The aim here is to find the share of S replaced by Te at which AgPS3 (C2/m) has a band gap of 1.42 eV, to within 0.05 eV, using r2SCAN in GPAW. All calculations start from structures that had already been relaxed with PBE. Runs can be carried out at 0, 16.7, 50 and 100 % but not in between or beyond these settings.

The first run, at 0 %, gives 1.53 eV. Next came 50 %, which gave 0.82 eV. It was chosen because the first run, made at the outermost setting, had produced a value that was too high, leaving only the settings on one side. Because the target sits between the values at 0 % and 50 %, we choose 16.7 % next and obtain 1.29 eV. Settings 0 % and 16.7 % are neighbours, and the target of 1.42 eV lies between their results. Both are outside the tolerance, so the search ends here without success. Of the two, 0 % is closer, at 1.53 eV. Joining the two results with a straight line suggests the target would be reached at about 8 %.